Which of 12 crystals of three elements has a minimum optical phonon frequency of 85.2 cm⁻¹, within 5.0 cm⁻¹? The minimum optical phonon frequency is calculated for one candidate at a time with PET-OMAD-S in UPET.

Earlier calculations provide the volume per atom for every candidate, as shown below.

```
candidate  structure  volume per atom (Å³)
ZrSiO4      I4_1/amd                  10.9
LiAlGa      P6_3/mmc                  16.3
LiSnSb        Cmc2_1                  24.3
TiTaAl6         C2/m                  15.6
GaIr2Bi        P-6m2                  18.7
Sc4AlN5         R-3m                  10.6
Sc4InN5         I4/m                  11.4
TaSi7C8         P3m1                  10.8
MgTiSe3          R-3                  21.6
HfTi2N3       I4/mmm                  10.1
BaLaBi          Imm2                  37.7
MgZn2Se3       I-4m2                  23.6
```

Earlier results for crystals of three elements show that those with a larger volume per atom mostly have a lower minimum optical phonon frequency, which guides the choice of candidates.

For MgTiSe3, the first candidate, the minimum optical phonon frequency comes out as 68.5 cm⁻¹. Too low, so the search turns to a smaller volume per atom, choosing GaIr2Bi (18.7 Å³), which gives 84.5 cm⁻¹. The search ends here, as this crystal fulfils the requirement.